# Selection from crystals of space group Amm2 on the basis of Debye temperature

The task is to find which of 10 crystals of space group Amm2 has a Debye temperature of 206.9 K, to within 4.0 K. The Debye temperature is calculated for one candidate at a time with Stillinger-Weber in LAMMPS. The mean atomic mass of each candidate is already known and is listed below.

```
candidate     mean atomic mass (u)
ZnCd3Te3Se                   108.0
Zn4TeSeS2                     66.5
Zn4Te2SeS                     78.5
ZnCd3TeSe2S                   90.0
Zn3CdTe2SeS                   84.3
Cd4Te2SeS                    102.0
Cd4SeS3                       78.1
Cd3HgTeSeS2                  101.1
Zn2Cd2TeSeS2                  78.3
ZnHg3TeSe2S                  123.1
```

In crystals of space group Amm2, earlier calculations show the Debye temperature tending to be lower when the mean atomic mass is higher. Candidates are chosen with this in mind. The first calculation, for Zn4Te2SeS, yields 286.3 K. Since the value is too high, the search moves to a higher mean atomic mass and takes ZnCd3Te3Se (108.0 u), which yields 207.2 K. The target is met by ZnCd3Te3Se, at 207.2 K. The search took two runs.